Among 15 crystals of space group P6_3/mcm, one with a lattice parameter a of 8.682 Å, within 0.090 Å, is sought. Candidates are calculated one at a time with r2SCAN in the unnamed plane-wave code.

The mean atomic mass of each candidate is already known and is listed below.

| candidate | mean atomic mass (u) |
|---|---|
| Ba3N | 106.50 |
| La5Pb3C | 147.57 |
| Zr5CuPb3 | 126.81 |
| La5Sb3 | 132.48 |
| Ba3P | 110.74 |
| La5Pb3 | 164.52 |
| Lu5Sn3 | 153.87 |
| La5Pb3Cl | 150.18 |
| Y5Si3C | 60.09 |
| Hf5CuSn3 | 145.79 |
| Y5Si3H | 58.87 |
| Mo5Ge3 | 87.20 |
| Ba3O | 107.00 |
| Ta5C3 | 117.60 |
| La5Pb3Br | 155.12 |

In crystals of space group P6_3/mcm, as earlier results show, the lattice parameter a mostly rises with the mean atomic mass, being larger where the mean atomic mass is higher, and the choice follows this. First, Ba3O is calculated, giving 7.636 Å. The result is too low, which points to a higher mean atomic mass. The next candidate is therefore La5Pb3C, with a mean atomic mass of 147.57 u, and it gives 9.565 Å. Drawn through the last two results, a straight line meets the target at a mean atomic mass of about 129.00 u. Nearest among those left is Zr5CuPb3, at 126.81 u. It yields 8.749 Å. The result meets the target of 8.682 Å within the tolerance, so this is the crystal sought.